Calculations with GFN1-xTB in tblite 0.8.0 are used to find a biaxial strain in the (110) plane for InAs (zinc blende). At that setting, the maximum zone-centre phonon frequency without LO shift should equal 217.00 cm⁻¹ within 0.50 cm⁻¹. Calculations are available only at the following settings: 0, +1, +2 and +3 %.

We begin at 0 %. The result is 228.02 cm⁻¹. The value from the first run is too high. That run used the outermost setting, so nothing lies further in that direction. We therefore turn to +2 %, and obtain 221.34 cm⁻¹. A straight line through the last two runs reaches the target at about +3.3 %. The nearest available setting is +3 %. It gives 217.29 cm⁻¹. This is within the tolerance. No further run is needed.